Using UPET with PET-MAD-S 1.6, we calculate the maximum zone-centre phonon frequency without LO shift of 13 crystals of space group P-4m2, one at a time, until one reaches 305 cm⁻¹ within 20 cm⁻¹. For each candidate, the bulk modulus is already known from earlier calculations:

```
candidate    bulk modulus (GPa)
GaAlP2                    79.47
HfSiC2                   170.35
AlIn5P6                   66.70
B2PN                     228.37
ZnPbP2                    64.28
GaAlN2                   198.25
Cs2AgBiSb2                17.68
GaAlAs2                   66.58
In3AgSb2Te2               42.29
ReW7                     251.25
Zr2GaSb3                  83.52
In4Sb3P                   47.55
GaAlSb2                   49.95
```

In earlier results for crystals of space group P-4m2, candidates with a higher bulk modulus were mostly those with a higher maximum zone-centre phonon frequency without LO shift. This informs which one we try next. GaAlN2 comes first, and its maximum zone-centre phonon frequency without LO shift is 697 cm⁻¹. The value is above the target. The next candidate should have a lower bulk modulus. GaAlP2 has 79.47 GPa, and it gives 429 cm⁻¹. The last two results point, on a straight line, to a bulk modulus of about 24.51 GPa. The nearest remaining crystal is Cs2AgBiSb2, with 17.68 GPa, giving 118 cm⁻¹. By a linear estimate the target lies at a bulk modulus of about 54.83 GPa. GaAlSb2 (49.95 GPa) is the nearest candidate left and gives 322 cm⁻¹. With this result the crystal meets the target of 305 cm⁻¹, and we stop after four runs.